### Tuning Co2Rh (CdI2 type) to a chosen density of states near the Fermi level by varying the thickness of a film with (10-10) faces

The question here is at which thickness of a film with (10-10) faces the density of states near the Fermi level of Co2Rh (CdI2 type) reaches 1.28 states/eV per atom, within 0.01 states/eV per atom. We answer it with PBE calculations in GPAW. Runs can be done at 4.5, 6.8, 9 and 11.3 Å, but not at any setting in between or beyond.

Our starting point is 9 Å, which gives 1.30 states/eV per atom. We are above the target, and with only one run we cannot say which way to go. Trying 11.3 Å gives 1.28 states/eV per atom. That meets the target of 1.28 states/eV per atom. The search is complete after two runs.